### Finding the strain along [010] under uniaxial stress that gives W3MoO12 (Amm2) a chosen volume per atom

We look for the strain along [010] under uniaxial stress at which the volume per atom of W3MoO12 (Amm2) reaches 14.311 Å³, within 0.006 Å³, using PBE in GPAW. Runs can only be done at -2.4, -1.2, 0, +1.2 and +2.4 %.

We start at 0 % and obtain 14.363 Å³. So far the result is too high. Given that stretching a crystal usually gives it more volume, -1.2 % is the natural next step, and it gives 14.328 Å³. The direction was right, so we push on to -2.4 %, which gives 14.296 Å³. Neither -2.4 % nor -1.2 %, which are neighbours among the available settings, gives a result within the tolerance, although 14.311 Å³ lies between the two. Of these, -2.4 % is closer, with 14.296 Å³. A linear estimate places the target near -1.8 %.